Finding the biaxial strain in the (001) plane that gives PbO2 (rutile) the refractive index at 589 nm we want

To find the biaxial strain in the (001) plane at which the refractive index at 589 nm of PbO2 (rutile) comes to 2.512 (within 0.004), I did a series of PBEsol calculations with VASP 6.6.1. Keep in mind that the calculations can only be done at 0, +1, +2 and +3 %.

The run at 0 % came first, with 2.489. After the first result came back too low at an end of the range, the search could only go one way. +2 % was next in line and returned 2.542.

Going by a straight line through the last two points, about +0.9 % should hit the target. The nearest setting, +1 %, gave 2.513. With that, the target of 2.512 is met within the tolerance, and the search is done.